Here we search for the pressure at which the mean nearest-neighbour distance of CoPd (R-3m) equals 2.601 Å to within 0.001 Å, using MEAM in LAMMPS 22 Jul 2025. The settings we can compute are limited to 0, 3, 6, 9 and 12 GPa.

Our first run is at 0 GPa and gives 2.618 Å.

The value so far is too high. Since pressure usually brings the atoms closer together, the next setting to try is 6 GPa, which gave 2.606 Å.

The linear estimate from the last two runs is about 8.5 GPa. The nearest setting we can use is 9 GPa, and it gives 2.601 Å.

This is close enough to the target of 2.601 Å, and the search ends after three runs.

For reference, here are all the runs described above, in the order we made them.

```
pressure (GPa),mean nearest-neighbour distance (Å)
0,2.618
6,2.606
9,2.601
```